You wanted to know what strain along [0001] under uniaxial stress brings the Fermi velocity of NiSb (NiAs type) to 6.01 ×10⁵ m/s, give or take 0.02 ×10⁵ m/s. I ran PBEsol calculations in VASP 6.6.1 to find out. The set-up only allows runs at -2, -1, 0, +1 and +2 %, so I can't check any intermediate values.

Starting at +1 %, I obtained 6.25 ×10⁵ m/s.

Too high, then, though from one point there's no telling which way to go. I therefore did a second run at +2 %, which came out at 6.37 ×10⁵ m/s.

A linear estimate from the last two points puts the target at roughly -1.0 %, so the next run was at -1 %, the closest available setting, giving 6.00 ×10⁵ m/s.

That falls within the tolerance, so no further runs were needed.

I've listed every run below in the order it was carried out.

```
strain (%)  mean Fermi velocity (×10⁵ m/s)
1                                     6.25
2                                     6.37
-1                                    6.00
```